Adjustment of biaxial strain in the (001) plane to reach a target band gap in BaPCl (Cc)

The question considered here is the biaxial strain in the (001) plane at which BaPCl (Cc) attains a band gap of 0.745 eV, with a tolerance of 0.007 eV. Calculations with PBE, carried out in ABINIT, are used to answer it. The underlying structures are those obtained from an earlier relaxation with r2SCAN. Calculations are available only at -3, -2, -1 and 0 %.

Starting at −3 %, the calculation gives 0.673 eV.

A value that is too low at the very edge of the range leaves only one direction open. Accordingly, −2 % is tried next, with a result of 0.692 eV.

A straight line through the last two runs reaches the target at about +0.8 %. The nearest available setting lies at 0 %, where the result is 0.766 eV.

A straight line through the two most recent results suggests the target near −0.6 %. The closest available setting is at −1 %, and there the value is 0.731 eV.

No available setting meets the target. The results for the adjacent settings −1 % and 0 % bracket 0.745 eV, yet both fall outside the tolerance. The nearest result is that of −1 %, namely 0.731 eV, and a straight line between the two results reaches the target at roughly −0.6 %.

All runs are listed in the following table in the order of their execution.

\begin{tabular}{lr}
\hline
strain (\%) & band gap (eV) \\
\hline
-3 & 0.673 \\
-2 & 0.692 \\
0 & 0.766 \\
-1 & 0.731 \\
\hline
\end{tabular}